The density of TlBiSe2 (R-3m) depends on the biaxial strain in the (0001) plane. We seek the setting that gives 7.96 g/cm³, within 0.01 g/cm³, using calculations with r2SCAN+rVV10 in VASP. The admissible settings for a run are -1, 0, +1 and +2 %. No other values can be treated.

We begin at 0 %, which yields 8.03 g/cm³.

We know from physics that stretching a crystal usually lowers its density. With the present value too high, the appropriate next setting is +1 %, and the calculation there gives 7.96 g/cm³.

This agrees with the target within the tolerance, and the search concludes.